Finding the biaxial strain in the (001) plane at which NbAs (I4_1md) has the wanted in-plane stress

At which biaxial strain in the (001) plane does NbAs (I4_1md) reach an in-plane stress of 7.355 GPa, within 0.700 GPa? We settle this with PBEsol calculations done in VASP. The setup allows runs at -2.4, -1.2, +1.2 and +2.4 % only, and nothing in between.

The first run, at +1.2 %, gives 3.869 GPa. Our current value was too low. Physics helps here: more stretching needs more tensile stress. That fixes the side of the next setting, +2.4 %, and the run there gave 7.593 GPa. This lies close enough to the target value of 7.355 GPa, so no further runs are needed.